**Searching crystals that contain selenium for a target elastic constant C13**

The search covers 13 crystals that contain selenium and looks for an elastic constant C13 of 58 GPa ± 1 GPa. Each candidate gets its own PET-OMat-S calculation in UPET. Earlier calculations supply the mean nearest-neighbour distances listed here for all candidates.

```
candidate   structure  mean nearest-neighbour distance (Å)
Mg5Se4S           R3m                                2.554
LaTlSe2          R-3m                                3.121
Mg5TeSe4        I-4m2                                2.626
Mg3Zn3SeS5       P3m1                                2.396
Mg4TeSeS2       P-4m2                                2.546
MnPb2TeSe2       P3m1                                2.947
Ba2CuSe3          P-6                                2.622
MoSe2O9         P-3m1                                1.814
MgSnSe3           R-3                                2.694
CdPb2Te2Se      P-3m1                                3.096
RbBiSe2          R-3m                                3.117
FeCuSeO          P3m1                                2.115
Ca2GaAgSe4      I-42m                                2.589
```

Among crystals that contain selenium, earlier results show that a larger mean nearest-neighbour distance mostly goes with a lower elastic constant C13. This guides the choice.

The candidate MnPb2TeSe2 goes first and gives 34 GPa. Since the value is too low, we choose FeCuSeO, whose mean nearest-neighbour distance is smaller at 2.115 Å. Its result is 58 GPa. This crystal meets the target of 58 GPa. The search ends after two runs.